Goal: find the strain along [100] under uniaxial stress at which the transverse strain of Sc4N3F3 (C2) reaches −1.0 %, within 0.1 %. Calculations with PBEsol in VASP are used to answer this. We can run at -2, -1, +1 and +2 %, with nothing in between.

A first run is made at +1 % and gives −0.5 %.

Result too high at this point. It is known that a crystal that is stretched in one direction usually shrinks across it. Following that, +2 % was tried and gave −1.0 %. Close enough to −1.0 %. Done after two runs.